CoRh (R-3m): finding the pressure that gives the wanted Fermi velocity

We calculate the Fermi velocity of CoRh (R-3m) with PBEsol in VASP at several values of the pressure, and stop when it reaches 3.607 ×10⁵ m/s within 0.007 ×10⁵ m/s. We restrict the search to 0, 4, 8 and 12 GPa, since the setup allows runs at these settings only.

We start at 0 GPa and get 3.570 ×10⁵ m/s.

At the outermost setting the first run gives a value that is too low. The remaining candidates all lie on one side, and the next run, with 8 GPa, gives 3.647 ×10⁵ m/s.

By a linear estimate, the target lies at about 3.8 GPa. The run at 4 GPa, the nearest available setting, gives 3.606 ×10⁵ m/s.

This falls within the tolerance, which completes the search in three runs.